The target is a lattice parameter b of 3.0514 Å for Ga2O3 (C2/m), with a tolerance of 0.0020 Å. The setting to be varied is the pressure. All runs use PBEsol in SIESTA 5.4.2. Calculations are available only at the following settings: 0, 1.5, 3 and 6 GPa.

The first run, at 0 GPa, gives 3.0672 Å. The current value is too high. We recall that pressure usually shortens the lattice parameters. This points to 1.5 GPa as the next setting, and the calculation gives 3.0591 Å. The last two runs define a straight line. It meets the target at roughly 2.9 GPa. The closest setting available is 3 GPa, with a result of 3.0517 Å. The result is close enough to 3.0514 Å. The search is complete after three runs.